# Matching a desired volume per atom within crystals that contain antimony

The aim is to identify, from 12 crystals that contain antimony, a crystal whose volume per atom equals 28.20 Å³ with a tolerance of 0.80 Å³. Candidates are calculated one after another with r2SCAN in VASP 6.6.1. Known values of the mean atomic mass for all candidates are summarised as follows.

<table>
<tr><th>candidate</th><th>structure</th><th>mean atomic mass (u)</th></tr>
<tr><td>Nb2VSbO10</td><td>Pm</td><td>37</td></tr>
<tr><td>HfIrSb</td><td>half-Heusler</td><td>164</td></tr>
<tr><td>MgSb2O6</td><td>Cmmm</td><td>40</td></tr>
<tr><td>AlGaIn2Sb4</td><td>Amm2</td><td>102</td></tr>
<tr><td>LiCu2Sb2</td><td>I4/mmm</td><td>76</td></tr>
<tr><td>In5Sb2P3</td><td>Cm</td><td>91</td></tr>
<tr><td>InSb</td><td>C2/m</td><td>118</td></tr>
<tr><td>AlGaSbP</td><td>Cm</td><td>62</td></tr>
<tr><td>Al7BSb4As4</td><td>Pm</td><td>62</td></tr>
<tr><td>Ga2InSb3</td><td>P3m1</td><td>103</td></tr>
<tr><td>Nb2SbAsO10</td><td>Pm</td><td>39</td></tr>
<tr><td>HfGeSn2Sb4</td><td>Cm</td><td>122</td></tr>
</table>

Among crystals that contain antimony, previous calculations show that a higher mean atomic mass generally accompanies a larger volume per atom. The selection is informed by this correlation.

The search starts with Nb2SbAsO10, yielding 12.96 Å³.

Since the result lies below the target, the next candidate should have a higher mean atomic mass. The choice is InSb (118 u), giving 27.14 Å³.

A straight line through the last two results places the target at a mean atomic mass of about 124 u. Of the remaining candidates, HfGeSn2Sb4 (122 u) comes closest and gives 35.84 Å³.

On the basis of the results obtained and the rule guiding the search, the sought crystal is expected to have a mean atomic mass between 118 u and 122 u. None of the remaining untested candidates falls within this interval, and the search therefore ends without a match after three runs. The closest result was obtained for InSb, at 27.14 Å³.